This section determines, by PBEsol calculations in VASP 6.6.1, the pressure that brings the lattice parameter b of MgBi2O5 (Cmcm) to 10.61 Å within 0.02 Å. Runs can be performed at 0, 3, 6 and 9 GPa, and at no other setting.

Run 1: at 0 GPa, result 10.74 Å.

The current result is too high, and pressure usually shortens the lattice parameters. The search therefore moves to 3 GPa. Result: 10.61 Å. The tolerance is met, and no further runs are needed. The search took two runs.